This search looks for a formation energy of -3.243 eV/atom, within 0.060 eV/atom, among 8 crystals that contain aluminium, calculating one candidate at a time with LDA in SIESTA.

Earlier calculations give the mean nearest-neighbour distance of each candidate:

```
candidate,structure,mean nearest-neighbour distance (Å)
Al2In3BAs6,Cm,2.3346
Sc2AlGa2N5,R3m,2.1145
Al2SiO5,Cmcm,1.7692
Mg2Al2Te2S3,P-3m1,2.4202
Al2CoPt,Heusler,2.5368
Al3Ga4As7,P1,2.4452
Al2In4Sb4PN,P-4m2,2.5316
Al2CuAu,P2/m,2.5993
```

In earlier results for crystals that contain aluminium, those with a larger mean nearest-neighbour distance mostly have a higher formation energy. The choice of candidate follows this trend.

The first candidate is Al2In4Sb4PN, with a formation energy of -0.033 eV/atom. Since the result lies above the target, Al2SiO5 comes next, with a smaller mean nearest-neighbour distance of 1.7692 Å. Its value is -3.276 eV/atom. With this result, the crystal sought is found after two runs.